r2SCAN calculations in the unnamed code locate the strain along [11-20] under uniaxial stress that gives WMo3N4 (P-6m2) a maximum zone-centre phonon frequency without LO shift of 589.6 cm⁻¹, within 1.0 cm⁻¹. We can run calculations only at -1.6, -0.8, 0, +0.8 and +1.6 %.

A first calculation at 0 % returns 595.9 cm⁻¹. Too high. Since one point does not fix the direction, a second run at −1.6 % follows and yields 608.7 cm⁻¹.

A linear estimate from the last two results points to roughly +0.79 %, so the next run goes to +0.8 %, the closest available setting, and returns 590.3 cm⁻¹. The result lies within the tolerance, which ends the search after three runs.